We search 11 crystals that contain europium for a net spin moment per atom outside the frozen 4f shells of 0.49 μB within 0.06 μB, running PBE+U in VASP for one candidate after another.

The table lists the volume per atom of each candidate, taken from earlier calculations.

\begin{tabular}{lr}
\hline
candidate & volume per atom (Å³) \\
\hline
Eu2HoRh2Ge3 (Cmcm) & 22.4 \\
SmEuB4C8 (P4/mmm) & 10.2 \\
Eu2TmTaO6 (Fm-3m) & 14.5 \\
PrEu4Si2Ge (I4/mcm) & 30.0 \\
Nd2EuZn11 (Immm) & 19.3 \\
Eu3Tb5In2Pt2 (F-43m) & 29.2 \\
Eu2TmReC7 (Cmcm) & 12.5 \\
Eu2TmGa9Pt2 (Immm) & 19.8 \\
Nd2EuMn11B4 (P6/mmm) & 13.6 \\
EuTb2Pd3 (Pnma) & 23.9 \\
Nd2EuTa2O9 (Cmc2\_1) & 14.4 \\
\hline
\end{tabular}

Previous results for crystals that contain europium show volume per atom and net spin moment per atom outside the frozen 4f shells rising together in most cases, with a larger volume per atom usually paired with a larger net spin moment per atom outside the frozen 4f shells. This guides the selection.

We start with Eu2TmReC7. Its net spin moment per atom outside the frozen 4f shells comes out as 1.27 μB.

The result is above the target. We move to a smaller volume per atom and try SmEuB4C8 (10.2 Å³), which gives 0.50 μB.

This crystal matches the target of 0.49 μB, and the search ends after two runs.